Adjusting the thickness of a film with (010) faces to obtain a chosen density of states near the Fermi level for Hf4CN (Cmmm)

At which thickness of a film with (010) faces does the density of states near the Fermi level of Hf4CN (Cmmm) come to 0.825 states/eV per atom, within 0.020 states/eV per atom? This is determined here by calculations with PBE, carried out in Quantum ESPRESSO. Runs can be performed at 3.8, 7.6, 11.4 and 15.2 Å, and at no settings in between.

Starting from 15.2 Å, the first result is 0.629 states/eV per atom.

The opening run sat at one end of the available settings, and the value it produced was too low. The remaining candidates all lie on one side, so 11.4 Å comes next. Its result is 0.743 states/eV per atom.

The last step went in the right direction but not far enough, so the next run is at 7.6 Å, further on. It gives 0.837 states/eV per atom.

That value is close enough to the target of 0.825 states/eV per atom, and no further runs are needed.